Selection of crystals that contain zirconium by band gap

For 11 crystals that contain zirconium, the band gap is calculated successively with LDA in GPAW 26.7.0 until one is found with a value of 3.8 eV, within 0.1 eV. The calculations rest on crystal structures obtained beforehand by relaxation with HSE06.

Each candidate's mean atomic mass has been determined previously and is shown below.

```
candidate           mean atomic mass (u)
ZrSnO4 (Pmmm)                       45.7
Ca2ZrO4 (I4/mmm)                    33.6
ZrSnO4 (I4_1md)                     45.7
ZrO2 (rutile)                       41.1
ZrO2 (I4_1/amd)                     41.1
Ba3ZrTi2O9 (P-3m1)                  49.5
ZrO2 (Pbcn)                         41.1
Ba2ZrTiO6 (P4/mmm)                  51.0
Ca3ZrHf2N6 (C2/m)                   54.4
ZrO2 (Pca2_1)                       41.1
ZrTiO4 (Pmmm)                       33.8
```

In crystals that contain zirconium, a higher mean atomic mass has usually been associated with a smaller band gap. This observation, limited to crystals that contain zirconium, guides the order in which candidates are examined.

Starting with Ba3ZrTi2O9, the calculated band gap amounts to 2.1 eV. Because this value is below the target, the next calculation concerns ZrO2 (I4_1/amd), whose mean atomic mass is lower, at 41.1 u. It returns 3.9 eV. The result matches the target of 3.8 eV, so this crystal is the one sought, found after two runs.